### Finding the strain along [1-100] under uniaxial stress that gives Cs2O (R-3m) a chosen density

Here the strain along [1-100] under uniaxial stress serves as the setting to be tuned. The goal is a density of 4.00 g/cm³ for Cs2O (R-3m), within 0.01 g/cm³, as calculated with PBE in VASP. The calculations are available only at the following settings: -3, -1.5, 0, +1.5 and +3 %.

A first calculation is made at 0 %. It yields 3.98 g/cm³.

It is known that stretching a crystal usually lowers its density. With the current value too low, this fixes the side on which the next setting lies. The run at −3 % gave 4.03 g/cm³.

Following a straight line through the two latest results, the target should lie near −1.2 %. The run is made at −1.5 % and yields 4.00 g/cm³.

With this result, the target of 4.00 g/cm³ is met within the tolerance. The search is complete.